This search looks among 13 crystals that contain zirconium for a band gap of 4.34 eV within 0.20 eV. Each candidate is calculated in turn with optB88-vdW in SIESTA.

Each candidate's mean nearest-neighbour distance, taken from earlier calculations, appears in the following table.

| candidate | structure | mean nearest-neighbour distance (Å) |
|---|---|---|
| KSrZrNbO6 | F-43m | 2.19 |
| Zr2TeS3 | P3m1 | 2.64 |
| ZrNbN2 | P-6m2 | 2.25 |
| ZrSi | Cmmm | 2.74 |
| Zr3HfSi8 | Amm2 | 2.60 |
| ZrHf2SnO8 | Cm | 2.07 |
| ZrO2 | P4_2/mnm | 2.11 |
| Ba2Sc4ZrHfO12 | Pm | 2.14 |
| ZrO2 | C2/m | 2.02 |
| Zr6PC2N | R3 | 2.32 |
| ZrHgCO | P3m1 | 2.07 |
| ZrHfO4 | C2/m | 2.07 |
| ZrHfSiGeO8 | I-4m2 | 1.78 |

Guiding the choice is a rule from earlier results for crystals that contain zirconium: as mean nearest-neighbour distance rises, band gap mostly falls. The search begins with Zr2TeS3, which gives 0.00 eV. Since the result is too low, ZrO2 (C2/m) is chosen next for its smaller mean nearest-neighbour distance of 2.02 Å, and it gives 4.28 eV. At 4.28 eV, ZrO2 (C2/m) lies within the tolerance, so the search ends after two runs.